## A step-by-step search among crystals that contain tin for a target band gap

In this example we search among 10 crystals that contain tin. The goal is a band gap of 1.099 eV, within 0.070 eV. We run r2SCAN+rVV10 calculations in the unnamed plane-wave code, one candidate after another. Before we start, let us look at what is known. Earlier calculations provide the mean nearest-neighbour distance of each candidate. The table lists them.

| candidate | mean nearest-neighbour distance (Å) |
|---|---|
| Sn2Te3Se (P3m1) | 2.951 |
| Ge3Sn5Te4 (Cm) | 2.674 |
| Ti2ZnSn (Pmmm) | 2.773 |
| LuScAu2Sn2 (P-4m2) | 2.810 |
| Sn4Te2SeS (Pm) | 2.749 |
| CuSnSb (Pmn2_1) | 2.579 |
| CdSnTe2 (P4mm) | 2.929 |
| SnSiO3 (P2/c) | 1.729 |
| TaSn2BiO6 (Pmm2) | 2.052 |
| MgGe4SnO6 (Pmm2) | 1.964 |

We can use earlier results for crystals that contain tin. In these, a larger mean nearest-neighbour distance usually comes with a smaller band gap. So the mean nearest-neighbour distance helps us choose.

First we calculate Ti2ZnSn. The result is 0.000 eV. This falls short of the target. Next we look for a smaller mean nearest-neighbour distance. We take TaSn2BiO6, whose mean nearest-neighbour distance is 2.052 Å. It yields 1.875 eV. This result is too high. So we pick a crystal with a larger mean nearest-neighbour distance. We choose CuSnSb, whose mean nearest-neighbour distance is 2.579 Å. It gives 0.000 eV. This search ends without finding the wanted crystal. The results so far narrow the mean nearest-neighbour distance down to a range. The search rule narrows it in the same way. That range runs from 2.052 Å to 2.579 Å. No untried candidate has a mean nearest-neighbour distance inside it. The closest we came was TaSn2BiO6, at 1.875 eV.